Tuning the in-plane stress of WMo (Cmmm) through the biaxial strain in the (010) plane

For WMo (Cmmm), the biaxial strain in the (010) plane is varied until the in-plane stress reaches −5.139 GPa within 0.900 GPa, with each run calculated by PBE in VASP. At settings other than -2, -1, +1 and +2 %, no runs could be done.

We start at +2 %, which gives 8.462 GPa. Up to this point the value was too high. It is known that more stretching needs more tensile stress, so the search moved to +1 % and obtained 4.451 GPa. A linear estimate based on the last two runs points to about −1.4 %. We therefore run at −1 %, the closest available setting, and obtain −4.874 GPa. This meets the target within the tolerance, which ended the search.